This search looks for the biaxial strain in the (001) plane that brings the minimum direct gap of Mg2GeSnN4 (Pc) to 3.18 eV. A deviation of up to 0.01 eV is accepted. All runs use mBJ in VASP. All calculations start from structures that PBEsol had already relaxed. The set of possible settings was limited to -1, 0, +1 and +2 %.

At 0 %, the calculation yields 3.14 eV.

The value falls short of the target. A second run at +2 % is needed to find the direction. It yields 2.99 eV.

A straight line through the last two runs reaches the target at about −0.5 %. The nearest available setting is −1 %. It gives 3.18 eV.

The result falls within the tolerance. In total, the search took three runs.